Matching a wanted volume per atom among crystals that contain aluminium

Among 12 crystals that contain aluminium, one is sought whose volume per atom is 25.71 Å³, within 0.60 Å³. Each candidate is calculated in turn, using r2SCAN in VASP. The candidates and their known values of mean atomic mass are shown below.

```
candidate       structure  mean atomic mass (u)
Mg3ScAl3In2O12         Cm                    30
AlIn3As2P2           Fmm2                    73
Sc3AlN4              R-3m                    27
NbAlC2             P4/mmm                    36
HfAl3              I4/mmm                    65
Al5InP4N2              Pm                    33
AlIn7Sb7As             Pm                   110
Al4AsP2N              R3m                    32
AlIn2As3            I-4m2                    80
Y3Ta2Al3O14            C2                    42
Al2BAs3              P3m1                    48
AlInCu2O4            C2/m                    42
```

Among crystals that contain aluminium, the mean atomic mass and the volume per atom mostly rise together. So a higher mean atomic mass points to a larger volume per atom. This guides the next choice. The search begins with Y3Ta2Al3O14, which gives 13.74 Å³. This is too low. So the next candidate should have a higher mean atomic mass. It is AlIn2As3, with a mean atomic mass of 80 u. It gives 26.46 Å³. On a straight line through the last two points, the target lies at a mean atomic mass of about 78 u. AlIn3As2P2, with 73 u, is nearest among those left. Its result is 25.54 Å³. That matches the target. No further crystal needs to be checked.